The question here is which of 13 calcium-doped crystals has a change in volume per atom of -2.239 %, within 0.200 %. I calculated the change in volume per atom for one candidate at a time with PBEsol in VASP.

The distance to the site's neighbours of each candidate is known from earlier calculations and is listed in the following table.

```
candidate      crystal structure                                                             defect  mean distance to neighbours (Å)
LaB6                       Pm-3m                                         Ca-doped, cell of 28 atoms                             3.04
ScInN2                    P4/mmm                                         Ca-doped, cell of 32 atoms                             2.40
Sc2AlN3                     Immm                                         Ca-doped, cell of 30 atoms                             2.31
NaMo3Se3                  P6_3/m                                         Ca-doped, cell of 28 atoms                             3.28
Mg3B2O6                     Pnnm                                         Ca-doped, cell of 44 atoms                             2.27
SrZrPI                       R3m                                         Ca-doped, cell of 28 atoms                             2.75
K2NiO2                    I4/mmm  Ca-doped, −1% biaxial strain in the (001) plane, cell of 25 atoms                             2.37
InGaZnO4                     R3m                                         Ca-doped, cell of 28 atoms                             2.32
Na3CuO2                     Ibam                                         Ca-doped, cell of 24 atoms                             2.29
Cu10Hg2Sb4S13              I-42m                                         Ca-doped, cell of 29 atoms                             2.72
Sc5GaN6                   P4/mmm                                         Ca-doped, cell of 48 atoms                             2.33
LuH3O3                      P6_3                                         Ca-doped, cell of 28 atoms                             2.54
K4CdAs2                     R-3m                                         Ca-doped, cell of 28 atoms                             3.62
```

Among calcium-doped crystals, a larger distance to the site's neighbours has mostly gone with a smaller change in volume per atom in earlier results. This guided the choice of candidates. A first calculation for Ca-doped LaB6 gave -0.120 %. With the result too high, a larger distance to the site's neighbours was called for, and Ca-doped K4CdAs2 (3.62 Å) came next, giving -2.755 %. As the result was below the target, the next candidate needed a smaller distance to the site's neighbours. Ca-doped NaMo3Se3, with 3.28 Å, gave -2.279 %. With this result inside the tolerance, this crystal is the one sought, found after three runs.